This brief looks among 10 crystals of space group Pmm2 for one with a volume per atom of 13.1 Å³, with a tolerance of 0.6 Å³. Runs use r2SCAN in VASP, one candidate at a time.

Each candidate's mean atomic mass is known in advance. The table gives it.

```
candidate,mean atomic mass (u)
TaPt2Mo,167
AlIn7As8,89
HfPbBi2O6,90
Sr2HfTiO6,50
PtRuW2,166
Hg8Te6SeS,155
Mg2TiSnO6,31
SnPbSeS,109
TiVGe2,61
TaVMo2P4,68
```

Guide for the choice: in earlier results for crystals of space group Pmm2, crystals with a higher mean atomic mass have mostly had a larger volume per atom.

The search begins with Hg8Te6SeS, with a volume per atom of 33.5 Å³. That is too high, so I turn to a crystal with a lower mean atomic mass: Sr2HfTiO6, at 50 u. It gives 13.0 Å³. This is the crystal I was looking for, so the search ends here.